# Finding the biaxial strain in the (100) plane at which SnO2 (rutile) reaches a target density

Calculations with optB88-vdW in VASP 6.6.1 are used to find the biaxial strain in the (100) plane that brings the density of SnO2 (rutile) to 6.657 g/cm³, within 0.009 g/cm³. Calculations can be done at -1, 0, +1 and +2 % and at no other setting.

A first calculation at -1 % yields 6.731 g/cm³. It is known that stretching a crystal usually lowers its density. With the current value too high, the search continues at 0 %, which yields 6.685 g/cm³. A linear estimate from the last two runs puts the target at about +0.6 %. The nearest available setting, +1 %, gives 6.641 g/cm³. The results for the adjacent settings 0 % and +1 % enclose 6.657 g/cm³, yet each lies outside the tolerance. The closest result belongs to +1 % and amounts to 6.641 g/cm³. Joining the two results by a straight line gives an estimate of about +0.6 % for the target.